Which of these 10 point defects in crystals that contain zinc reaches a change in volume per atom of 2.069 %, to within 0.200 %? To find out, we run rev-vdW-DF2 calculations in VASP 6.6.1, one crystal after another.

From earlier calculations, the distance to the site's neighbours of every candidate is already known:

```json
[
  {"candidate": "ZnPb2O3", "crystal structure": "P4mm", "defect": "12.5% In", "mean distance to neighbours (Å)": 2.230},
  {"candidate": "MgZnCl4", "crystal structure": "P-4m2", "defect": "12.5% Se", "mean distance to neighbours (Å)": 2.412},
  {"candidate": "ZnPS3", "crystal structure": "C2/m", "defect": "Se-doped, cell of 30 atoms", "mean distance to neighbours (Å)": 2.210},
  {"candidate": "ZnCdHgS3", "crystal structure": "C2", "defect": "Ga-doped, cell of 24 atoms", "mean distance to neighbours (Å)": 2.341},
  {"candidate": "ZnSnS2", "crystal structure": "R-3m", "defect": "As-doped, cell of 32 atoms", "mean distance to neighbours (Å)": 2.370},
  {"candidate": "ZnPbS2", "crystal structure": "R3m", "defect": "Br-doped, cell of 28 atoms", "mean distance to neighbours (Å)": 2.735},
  {"candidate": "ZnSnPb2O5", "crystal structure": "P3m1", "defect": "N-doped, cell of 36 atoms", "mean distance to neighbours (Å)": 2.170},
  {"candidate": "ZnCdH4O4", "crystal structure": "P2/m", "defect": "Al-doped, cell of 40 atoms", "mean distance to neighbours (Å)": 1.944},
  {"candidate": "ZnIn2S4", "crystal structure": "R3m", "defect": "25% Sb", "mean distance to neighbours (Å)": 2.894},
  {"candidate": "Zn3In2S6", "crystal structure": "P3m1", "defect": "Cu-doped, cell of 33 atoms", "mean distance to neighbours (Å)": 2.307}
]
```

In earlier results for point defects in crystals that contain zinc, the change in volume per atom was mostly larger where the distance to the site's neighbours was larger. We use that to pick the next candidate.

We start with Ga-doped ZnCdHgS3, which gives -0.372 %. The result is below the target. Next is Br-doped ZnPbS2, whose distance to the site's neighbours is larger at 2.735 Å, and it comes out at 2.013 %. The result lies within the tolerance, which makes this crystal the answer.